### Screening films with (110) faces for a target ionisation energy

The aim is to find, among 12 films with (110) faces, a crystal whose ionisation energy is 6.646 eV to within 0.100 eV. Candidates are calculated one after another using r2SCAN in VASP. Earlier calculations provide the band gap for every candidate, as given in the following table.

```
candidate,crystal structure,film,band gap (eV)
CdSnP2(110),I-42d,4.2 Å,1.60
NbBiO4(110),Cmc2_1,11.3 Å,3.03
PbS(110),rock salt,12.5 Å,1.43
Cs2TlMoF6(110),Fm-3m,6.8 Å,1.99
MgZnSe2(110),I-42d,6.2 Å,2.89
TaC(110),zinc blende,6.8 Å,0.29
SnS2(110),I-42d,8.1 Å,2.03
HgTe(110),zinc blende,9.2 Å,0.97
K2O(110),antifluorite,6.7 Å,1.30
LaVO4(110),I4_1/amd,7.9 Å,3.27
NbRuSb(110),half-Heusler,8.7 Å,0.18
HgSe(110),zinc blende,6.5 Å,0.91
```

Among films with (110) faces, a larger band gap has in earlier results mostly gone together with a higher ionisation energy. The search makes use of this tendency.

1. The search starts with K2O(110), and the result is 2.563 eV.
2. The value lies below the target. Moving to a larger band gap, the next choice is LaVO4(110) (band gap: 3.27 eV), with the result 7.388 eV.
3. From the last two results, a straight line indicates a band gap of roughly 2.97 eV. NbBiO4(110), whose band gap of 3.03 eV is nearest among those left, gives 6.715 eV.

Since the value is sufficiently close to the target of 6.646 eV, this is the crystal that was being looked for. The search required three runs.